The task is to find the biaxial strain in the (001) plane at which TiSi3C4 (P-4m2) has an in-plane stress of -7.6 GPa, within 0.7 GPa. For this, calculations are made with PBE in GPAW. Runs are restricted to a fixed set of settings, namely -2, -1, +1 and +2 %.

The search is started at +2 %, where 6.6 GPa is obtained. A value that is too high has been obtained. As more stretching needs more tensile stress, the next run is made at -1 %. This run yields -3.7 GPa. The next setting is found with a straight line through the last two runs, which meets the target at about -2.1 %. At -2 %, the nearest setting available, a value of -7.6 GPa is obtained. The required accuracy has been reached, and the search is finished with three runs.

For reference, every run made so far is given below, in order.

| strain (%) | in-plane stress (GPa) |
|---|---|
| 2 | 6.6 |
| -1 | -3.7 |
| -2 | -7.6 |